At which biaxial strain in the (001) plane does the density of YSc4N5 (C2/m) reach 4.54 g/cm³, within 0.01 g/cm³? Calculations with PET-OMat-S in UPET answer this. Calculations are available only at -2, -1, 0, +1 and +2 %.

The first run, at -1 %, gives 4.68 g/cm³.

The value so far is too high. Since stretching a crystal usually lowers its density, the next setting is 0 %, which gives 4.61 g/cm³.

Through the last two results, a straight line meets the target at about +1.0 %, so the next run is at +1 %. It gives 4.55 g/cm³.

That lies close enough to the target of 4.54 g/cm³, and the search stops here.

Below, each run appears in the order in which it was made.

| strain (%) | density (g/cm³) |
|---|---|
| -1 | 4.68 |
| 0 | 4.61 |
| 1 | 4.55 |